# Search among crystals that contain tantalum for a target formation energy

Sought: one of 10 crystals that contain tantalum with a formation energy of -3.134 eV/atom, within 0.090 eV/atom. Candidates are calculated one at a time with PBEsol in GPAW. For each candidate, the mean nearest-neighbour distance from earlier calculations is:

```
candidate     structure  mean nearest-neighbour distance (Å)
Ca2TaBiO6          C2/m                                2.090
ScTaPb2Se6        Fm-3m                                2.722
HfTaNbC3           Imm2                                2.235
Ta4NbC5            C2/m                                2.212
Ti4Ta2WMoSi8       Amm2                                2.606
TaCu3Te2Se2        Cmm2                                2.472
TaNbBi2            Imm2                                2.849
TaVSiGe            Pmm2                                2.568
HfTi2TaO8          Cmmm                                1.994
Ta4CoP           P4/mcc                                2.529
```

Within crystals that contain tantalum, earlier results show mean nearest-neighbour distance and formation energy mostly rising together, a larger mean nearest-neighbour distance with a higher formation energy. This guides the search.

Starting with Ti4Ta2WMoSi8 gives a formation energy of -0.432 eV/atom. The value lies above the target, so HfTi2TaO8 is chosen for its smaller mean nearest-neighbour distance, 1.994 Å. It yields -3.092 eV/atom. This meets the target within the tolerance, so the search ends here with this crystal.